## Search over pressure for a set volume per atom of LuNi2B2C (I4/mmm)

The question is which pressure brings the volume per atom of LuNi2B2C (I4/mmm) to 10.387 Å³, within 0.020 Å³. Calculations with PBE in the unnamed code answer it. The set of possible settings is limited to 0, 2, 4 and 6 GPa.

Starting at 6 GPa yields 10.288 Å³. So far the result is too low. Since pressure lowers the volume per atom, the next setting is 4 GPa. It gave 10.386 Å³. This meets the target of 10.387 Å³ within the tolerance. The search stops after two runs.